Goal: a minimum direct gap of 2.60 eV, within 0.20 eV, among 17 crystals of space group R3. One candidate per run, calculated with PBEsol in SIESTA.

The table lists the formation energy for each candidate, taken from earlier calculations.

| candidate | formation energy (eV/atom) |
|---|---|
| LaAl2SbO6 | -2.818 |
| Sc3BiO6 | -3.093 |
| InCuSi2O6 | -2.133 |
| LuAl2GaO6 | -2.905 |
| AlGa5As4P2 | -0.357 |
| LiAlSn2O6 | -2.055 |
| Cd6TeSe5 | -0.502 |
| LaYScAlO6 | -3.679 |
| Y2AlN3 | -1.654 |
| ScAl2InO6 | -2.920 |
| Sc2AlN3 | -1.890 |
| ScAl3O6 | -3.248 |
| YIn3O6 | -2.153 |
| Si3Ge3N8 | -0.718 |
| Y3AlO6 | -3.519 |
| ScAl2SbO6 | -2.711 |
| LiSn2BiO6 | -1.583 |

Within crystals of space group R3, candidates with a higher formation energy have mostly shown a smaller minimum direct gap in earlier results, which directs the selection.

The search starts with YIn3O6, whose minimum direct gap comes out as 2.06 eV. Since the value is too low, the next candidate is LaAl2SbO6, whose formation energy is lower (-2.818 eV/atom). Result: 3.09 eV. A straight line through the last two results puts the target at a formation energy of about -2.502 eV/atom. Of the remaining candidates, ScAl2SbO6 comes nearest (-2.711 eV/atom) and gives 2.70 eV. This is the crystal being looked for. The search ends after three runs.